## Which of the crystals of two elements has the wanted bulk modulus?

Which of 12 crystals of two elements has a bulk modulus of 103.6 GPa, within 5.0 GPa? To answer this, we calculate the bulk modulus with LDA in SIESTA 5.4.2, one candidate at a time. Earlier calculations already give the mean nearest-neighbour distance of each candidate, as listed in the table below.

| candidate | mean nearest-neighbour distance (Å) |
|---|---|
| BeAu (R-3m) | 2.4732 |
| BeAu (P2_13) | 2.4711 |
| NbGe (rock salt) | 2.5918 |
| In2Pd (antifluorite) | 2.7322 |
| InTe (NiAs type) | 3.0866 |
| GeSn (rock salt) | 2.8516 |
| AlP (zinc blende) | 2.3579 |
| ZrO2 (I4_1/amd) | 2.0553 |
| TiH2 (I4/mmm) | 1.8809 |
| BN (R3m) | 1.4469 |
| InBi (NiAs type) | 3.1038 |
| PtPb2 (fluorite) | 2.8923 |

For crystals of two elements, a larger mean nearest-neighbour distance has mostly gone together with a lower bulk modulus in earlier results. We use this to decide which candidate to try. The first candidate is NbGe, with a bulk modulus of 168.6 GPa. This is too high, so a crystal with a larger mean nearest-neighbour distance comes next: InTe, with 3.0866 Å. It gives 50.1 GPa. A straight line through the last two results puts the target at a mean nearest-neighbour distance of about 2.8632 Å. Of the remaining candidates, GeSn comes nearest, with 2.8516 Å, and gives 68.1 GPa. Below the target: a smaller mean nearest-neighbour distance is needed, and In2Pd, at 2.7322 Å, gives 96.9 GPa. After four runs, it is worth taking stock. The rule behind the search, together with the values computed so far, places the wanted mean nearest-neighbour distance between 2.5918 Å and 2.7322 Å. None of the candidates left to try has a value in that interval, so the search stops at this point. Of the crystals computed, In2Pd came closest, at 96.9 GPa.